Calculations with r2SCAN in VASP 6.6.1 serve to find the pressure at which the extinction coefficient at 193 nm of Mg2C3 (Pnnm) equals 0.89 within 0.01. No settings other than 0, 3, 6 and 12 GPa were accessible to the calculations.

A first calculation at 6 GPa gives 0.95.

This is too high, and a single run does not show which way to go, so a second run is made at 12 GPa. It gives 1.01.

Drawn through the last two runs, a straight line meets the target at about 0.0 GPa. The next run is at 0 GPa, the nearest setting, and gives 0.88.

The search thus ends after three runs, the target of 0.89 being met within the tolerance.